We want to find the pressure at which Cs2O2 (Immm) has a density of 4.50 g/cm³, give or take 0.02 g/cm³. To find it, we run PBE calculations in the unnamed code. The available settings are limited to -1, 0, 0.3, 0.7, 1.5, 3, 5, 7.5 and 10 GPa.

The first calculation is done at 0.7 GPa. It comes out at 4.64 g/cm³.

Our current value is too high, and pressure raises the density. The search therefore moves to 0 GPa, which gives 4.49 g/cm³. The result falls within the tolerance, so the search is finished after two runs.